To identify a crystal with a band gap of 1.068 eV (tolerance 0.080 eV) among 12 crystals that contain lead, candidates were calculated sequentially with TPSS in VASP 6.6.1. Structures were taken from a prior relaxation with PBEsol.

The mean atomic mass of each candidate is already known and is listed below.

```
candidate    structure  mean atomic mass (u)
PbTe         rock salt                167.40
Pb3Te2Se        I4/mmm                159.30
YbPbSe2           R-3m                134.55
NiPb2N2         I4/mmm                100.22
BaMg2Pb2        P4/nmm                120.07
Zr2Pb3O7        I4/mmm                 76.34
Ni3Pb2S2          R-3m                 93.51
BaZr2PbO6         Pmm2                 62.30
Fe3RuPb4            R3                137.18
ZrPbSeO2        P4/mmm                 81.88
CaSn2PbO6       P4/mmm                 58.07
Ba3V4Pb3S16       C2/m                 67.32
```

In earlier results for crystals that contain lead, mean atomic mass and band gap mostly change in opposite directions. Candidates are chosen accordingly.

1. The search starts with PbTe, which gives 0.750 eV.
2. Too low. Moving to a lower mean atomic mass, the next run is Fe3RuPb4 (mean atomic mass 137.18 u), with a result of 0.000 eV.
3. For Fe3RuPb4, the value shifted in the wrong direction. The mean atomic mass therefore does not determine the result alone, and further candidates are needed. Since the value is below the target, NiPb2N2 is chosen next for its lower mean atomic mass of 100.22 u. It yields 0.000 eV.
4. Below target. Next is BaZr2PbO6, with a lower mean atomic mass (62.30 u). Result: 3.440 eV.
5. A linear estimate from the last two results gives a mean atomic mass of roughly 88.45 u. The closest remaining candidate is Ni3Pb2S2 (93.51 u), with a result of 0.000 eV.
6. The linear estimate is a mean atomic mass of about 83.82 u. Among the candidates not yet calculated, ZrPbSeO2 is closest with 81.88 u. It gives 1.046 eV.

This crystal is the one sought, and the search ends.